Using PET-OMat-S in UPET, I searched for the pressure at which the calculated lattice parameter a of Ti3C2 (P6_3/mmc) equals 3.036 Å to within 0.002 Å. Calculations can be carried out only at the following settings: 0, 2, 4, 6 and 8 GPa.

The initial calculation at 8 GPa resulted in 3.026 Å.

The value obtained so far was too low. Since pressure usually shortens the lattice parameters, I chose 6 GPa as the next setting, which gave 3.036 Å. This is close enough to 3.036 Å to fall within the tolerance, so no further runs were needed.